At what strain along [100] under uniaxial stress is the volume per atom of Cs3RbF4 (Cmmm) equal to 27.58 Å³, within 0.01 Å³? PBE calculations in GPAW give the answer. The search is limited to -1.5, -0.75, 0, +0.75 and +1.5 %, as runs at other settings are not possible.

At 0 % the result is 27.44 Å³.

So far the result is too low. Because stretching a crystal usually gives it more volume, the search moves to +1.5 %, which gives 27.58 Å³. Close enough to the target. Search finished after two runs.